We look for a crystal among 10 crystals that contain lithium with a formation energy of -0.2469 eV/atom, to within 0.0600 eV/atom. Each candidate is calculated separately, using PBEsol+D3(BJ) in GPAW. Earlier calculations give the mean nearest-neighbour distance of each candidate, listed in the table below.

| candidate | mean nearest-neighbour distance (Å) |
|---|---|
| Li2Ga (Cmcm) | 2.593 |
| LiZn (Fd-3m) | 2.572 |
| Na5Li3O4 (P-43m) | 2.225 |
| Li2S (antifluorite) | 2.421 |
| Li6NCl3 (P-3m1) | 2.229 |
| LiTlC (half-Heusler) | 2.358 |
| Li2Ga2TeS3 (C2) | 2.350 |
| LiICl2 (R-3m) | 2.349 |
| SrLiO2 (P4/mmm) | 2.102 |
| Ba2LiBrO6 (Fm-3m) | 2.058 |

For crystals that contain lithium, earlier results suggest that the formation energy is mostly higher when the mean nearest-neighbour distance is larger. The choice of candidates follows this trend.

For the first candidate, Li2Ga2TeS3, the calculation gives -0.9608 eV/atom. That is too low, so the next candidate has a larger mean nearest-neighbour distance: LiZn, with 2.572 Å. It gives -0.2149 eV/atom. Its result is within the tolerance, so the search stops here with this crystal as the answer.